**Finding the biaxial strain in the (001) plane that gives GeSn3O8 (C2/m) the wanted density**

At which biaxial strain in the (001) plane does the density of GeSn3O8 (C2/m) reach 6.70 g/cm³, within 0.01 g/cm³? We answer this with rigid-ion Morse calculations in LAMMPS. We can run the calculations only at 0, +1, +2 and +3 %.

Starting at 0 %, we obtain 6.83 g/cm³. The current value is too high. Physics tells us that stretching a crystal usually lowers its density. On that basis we pick +1 % next and get 6.76 g/cm³. The linear estimate from the last two runs points to about +1.9 %, so we run the nearest setting, +2 %, and get 6.70 g/cm³. This meets the target of 6.70 g/cm³ within the tolerance, which ends the search after three runs.